### Search among films that contain germanium for a target work function

Which of 12 films that contain germanium has a work function of 4.76 eV, within 0.05 eV? I calculated the work function with PBEsol in GPAW, one candidate at a time. I start from the mean nearest-neighbour distances obtained in earlier calculations, which the table below gives for each candidate.

\begin{tabular}{lrrr}
\hline
candidate & crystal structure & film & mean nearest-neighbour distance (Å) \\
\hline
W3Si4Ge2(101) & – & 9 Å, Ge at the surface & 2.57 \\
Ti2SiGe(100) & C2/m & 4.3 Å & 2.61 \\
Ca2AgGe(010) & Amm2 & 7.7 Å & 2.81 \\
Mo2Si3Ge(010) & Amm2 & 4.6 Å & 2.52 \\
Si2GeC(010) & Cm & 8.6 Å & 2.01 \\
SiGeSn2(010) & Cm & 8.2 Å & 2.61 \\
CoPdGe2(001) & P2\_1 & 4.9 Å & 2.39 \\
Hf2Si3Ge(100) & C2 & 4.4 Å & 2.51 \\
Co2NiSiGe(11-20) & P3m1 & 3.8 Å & 2.31 \\
Ge3Sn3S2O10(100) & – & 10 Å, S at the surface & 1.99 \\
WSiGe(100) & C2/m & 12.4 Å & 2.59 \\
PtGe4(100) & P4/nbm & 12.0 Å & 2.53 \\
\hline
\end{tabular}

For films that contain germanium, earlier results indicate that a larger mean nearest-neighbour distance mostly goes with a smaller value of work function, and I chose the candidates with this in mind. For the first candidate, Mo2Si3Ge(010), the work function is 4.32 eV. That is too low, so I turned next to a crystal with a smaller mean nearest-neighbour distance: CoPdGe2(001), whose mean nearest-neighbour distance is 2.39 Å. It gives 4.68 eV. A straight line through the last two results puts the target at a mean nearest-neighbour distance of about 2.36 Å. Of the remaining candidates, Co2NiSiGe(11-20) comes closest (2.31 Å), and it gives 4.77 eV. This crystal meets the target of 4.76 eV, and I ended the search here.